The task in this exercise is to find the biaxial strain in the (0001) plane that brings the strain normal to the plane of Ba2SrZr2SnO9 (P3m1) to 1.5 %, to within 0.1 %, using PBE as implemented in VASP 6.6.1. Calculations are available only at the following settings: -2, -1, +1 and +2 %.

To start, we try −1 %, which gives 0.7 %.

The value so far is too low. Because a crystal that is stretched in a plane usually gets thinner across it, the next setting should lie on the side this indicates, so we try −2 %. It gives 1.5 %. With this result inside the tolerance, the search ends after two runs.